For CsAu (CsCl type), the share of Cs replaced by K is sought at which the density equals 6.55 g/cm³, within 0.02 g/cm³. Calculations with r2SCAN, carried out in GPAW, provide the answer. Calculations can be performed only at the following settings: 0, 25, 50, 75 and 100 %.

At 0 %, the starting point, the result is 6.97 g/cm³. The next run uses 25 % and gives 6.81 g/cm³. It was chosen because the first run, at a setting at one end of the range, had given a value that was too high, which left only settings on one side. According to a straight line through the last two points, the target lies at about 66 %. Of the available settings, 75 % is nearest. It yields 6.56 g/cm³. It agrees with the target of 6.55 g/cm³ within the tolerance, which concludes the search.